Goal: a defect formation energy of 4.6 eV (tolerance 0.2 eV) among 8 aluminium vacancies in crystals that contain ruthenium. Method: r2SCAN in VASP 6.6.1, one candidate per run.

From earlier calculations I already have the maximum shift of a host atom for every candidate, as shown in the following table.

```
candidate    crystal structure                                                      defect  max. shift of a host atom (Å)
Al3Ru2                  I4/mmm        Al vacancy (next to 9 Al and 5 Ru), cell of 24 atoms                          0.203
Al4Ir2Ru2Mo               P3m1  Al vacancy (next to 1 Ir, 3 Mo and 6 Ru), cell of 35 atoms                          1.150
Al8Cu3Ru                  C222       Al vacancy (next to 11 Al and 4 Cu), cell of 35 atoms                          0.124
TiNbAl2Ru4              P4/mmm                  Al vacancy (site 1 of 2), cell of 31 atoms                          0.043
NbAlRu2                Heusler                                Al vacancy, cell of 31 atoms                          0.038
Al2Ru                     Fddd                                Al vacancy, cell of 23 atoms                          0.233
Al4CuRu                   R-3m                  Al vacancy (4-fold site), cell of 23 atoms                          0.155
Al4NiRhRu2                Pmm2  Al vacancy (next to 6 Al, 2 Rh and 6 Ru), cell of 31 atoms                          0.066
```

Among aluminium vacancies in crystals that contain ruthenium, earlier results indicate that a larger maximum shift of a host atom usually comes with a lower defect formation energy. This tells me which candidate to try. Starting candidate: the Al vacancy in Al8Cu3Ru, result 1.0 eV. Since the value falls short of the target, I took the Al vacancy in NbAlRu2, whose maximum shift of a host atom is smaller at 0.038 Å. The result was 5.0 eV. The two latest results, joined by a straight line, point to a maximum shift of a host atom of roughly 0.047 Å. I chose the Al vacancy in TiNbAl2Ru4, whose maximum shift of a host atom of 0.043 Å is closest, and got 5.5 eV. Contrary to the rule of thumb, the Al vacancy in TiNbAl2Ru4 lies further from the target. The maximum shift of a host atom is evidently not all that counts, and I went on with further candidates. Since the value exceeds the target, I took the Al vacancy in Al4NiRhRu2, whose maximum shift of a host atom is larger at 0.066 Å. The result was 4.5 eV. That matches the target of 4.6 eV within the tolerance, so this is the crystal I was after.